NbN (WC type): density as a function of biaxial strain in the (0001) plane

The question is at which biaxial strain in the (0001) plane the density of NbN (WC type) reaches 7.98 g/cm³, within 0.01 g/cm³. Calculations with PBE in VASP answer it. Only the settings -0.5, 0, +0.5 and +1 % are available for runs.

The first run, at 0 %, gives 8.12 g/cm³.

It is known that stretching a crystal usually lowers its density. The value reached so far is too high. The next run therefore uses +1 %. Its result is 7.99 g/cm³.

This value counts as a match for the target of 7.98 g/cm³. The search ends here.